The question is at which thickness of a film with (001) faces the surface energy of La2SO6 (C2/c) reaches 0.783 J/m², within 0.005 J/m². Calculations with MACE-MPA-0 in MACE 0.3.16 answer it. Runs can be carried out at 4, 7.9, 11.9 and 15.9 Å and at no other settings.

The first setting tried is 7.9 Å. The calculation gives 0.868 J/m². This value is too high. One run does not show which way to go. A second run is therefore made at 15.9 Å. It gives 0.890 J/m². That step led away from the target. The next setting, 4 Å, lies on the other side. It yields 0.782 J/m². This value is close enough to 0.783 J/m². The search ends after three runs.